The aim is to find the pressure at which HfPd5 (F-43m) has a lattice parameter a of 7.21 Å (within 0.01 Å), using PET-OMat-S calculations carried out with UPET 0.3.1. Only the settings 0, 2.5, 5 and 10 GPa were accessible in the calculations.

The search begins at 2.5 GPa, where the result is 7.30 Å. It is known that pressure usually shortens the lattice parameters. With the current value too high, 10 GPa is chosen next and yields 7.21 Å. This lies within the tolerance, so the search ends here.